The Fermi velocity of crystals that contain tellurium and the closest match to a target

Of 10 crystals that contain tellurium, one is sought whose Fermi velocity comes to 5.01 ×10⁵ m/s, within 0.10 ×10⁵ m/s. Each candidate is calculated in turn with PBE in GPAW. The mean nearest-neighbour distance of each candidate is known from earlier calculations and is listed below.

| candidate | mean nearest-neighbour distance (Å) |
|---|---|
| Mn2TeO (P-6m2) | 2.4616 |
| ZnSnTe2 (P4/mmm) | 3.2207 |
| Hf2TeN (Pmm2) | 2.5158 |
| CrNiTe2 (R3m) | 2.5329 |
| Cd2TeSe (Amm2) | 2.7601 |
| Zr2TeN (P4/mmm) | 2.6854 |
| KTiTeO (Pmm2) | 2.3451 |
| Cd2TeSe (P4/mmm) | 2.9618 |
| BeTe (NiAs type) | 2.6821 |
| InCuTe2 (C2/m) | 2.8507 |

Earlier results for crystals that contain tellurium show that those with a larger mean nearest-neighbour distance mostly have a higher Fermi velocity. This guides the choice among the candidates.

Starting with ZnSnTe2, the result is 7.11 ×10⁵ m/s. Too high, so the search moves to a smaller mean nearest-neighbour distance. The choice is InCuTe2, with 2.8507 Å, which gives 5.73 ×10⁵ m/s. By a linear estimate, the target lies at a mean nearest-neighbour distance of about 2.6577 Å. The next candidate is BeTe, nearest at 2.6821 Å, with a result of 5.62 ×10⁵ m/s. This is too high, so the next candidate has a smaller mean nearest-neighbour distance: CrNiTe2, at 2.5329 Å. It gives 3.57 ×10⁵ m/s. No untried candidate has a mean nearest-neighbour distance between 2.5329 Å and 2.6821 Å, the range in which the results and the search rule place the wanted crystal. The search therefore stops without a find. Of the crystals computed, BeTe came closest, at 5.62 ×10⁵ m/s.